**Finding a crystal with a given change in volume per atom among chlorine-doped crystals**

The question here is which of 12 chlorine-doped crystals has a change in volume per atom of 4.52 %, within 0.20 %. The change in volume per atom is calculated with LDA in VASP, one candidate at a time.

We already have the distance to the site's neighbours of every candidate from earlier calculations. These values are:

| candidate | crystal structure | defect | mean distance to neighbours (Å) |
|---|---|---|---|
| La3YO6 | P3m1 | Cl-doped, cell of 30 atoms | 2.89 |
| ZnS | R3m | Cl-doped, cell of 24 atoms | 2.49 |
| Mg2TiO4 | P4_122 | Cl-doped, cell of 28 atoms | 2.41 |
| Si2N2O | Cmc2_1 | Cl-doped, cell of 30 atoms | 2.20 |
| TaNbCN | R3m | Cl-doped, cell of 28 atoms | 2.53 |
| WS2 | P6_3/mmc | Cl-doped, +3% biaxial strain in the (0001) plane, cell of 24 atoms | 2.51 |
| SbPO5 | C2/c | Cl-doped, cell of 28 atoms | 2.02 |
| Mg4Se3S | R3m | Cl-doped, cell of 32 atoms | 2.61 |
| CuO | P4_2/mmc | Cl-doped, cell of 32 atoms | 2.18 |
| Zn4SeS3 | P3m1 | Cl-doped, cell of 32 atoms | 2.52 |
| NbCrAlC | P6_3mc | Cl-doped, cell of 32 atoms | 2.32 |
| Cd3HgTe3Se | R3m | Cl-doped, cell of 32 atoms | 2.90 |

In earlier results for chlorine-doped crystals, the change in volume per atom was mostly smaller when the distance to the site's neighbours was larger. The next candidate is chosen with this in mind.

Starting with Cl-doped Mg2TiO4, we obtain 3.65 %. Since the value falls short of the target, Cl-doped Si2N2O was taken next because of its smaller distance to the site's neighbours of 2.20 Å. The result is 3.65 %. The value lies below the target. The next candidate, Cl-doped SbPO5, has a smaller distance to the site's neighbours of 2.02 Å and yields 6.27 %. The last two results, joined by a straight line, suggest a distance to the site's neighbours of about 2.14 Å. Among those left, Cl-doped CuO (2.18 Å) is closest. The result is 3.66 %. The search ends here without a match. Judging by the results so far and the rule that guided the search, the crystal we are looking for should have a distance to the site's neighbours between 2.02 Å and 2.18 Å, but none of the candidates not yet computed falls in that range. The closest result came from Cl-doped CuO, at 3.66 %.